# Which biaxial strain in the (001) plane gives CdCu2SnO4 (C2/m) the wanted density

At which biaxial strain in the (001) plane does the density of CdCu2SnO4 (C2/m) reach 6.33 g/cm³, within 0.01 g/cm³? PET-MAD-S 1.6 calculations in UPET answer this. No setting other than -2, -1, 0, +1 and +2 % can be run.

The search starts at 0 %, which gives 6.28 g/cm³. The value so far is too low. Since stretching a crystal usually lowers its density, the next run uses -2 %, which gives 6.40 g/cm³. A straight line through the two latest results meets the target near -0.8 %, so the next run uses -1 % and gives 6.34 g/cm³. This matches the target within the tolerance. The search ends here, after three runs.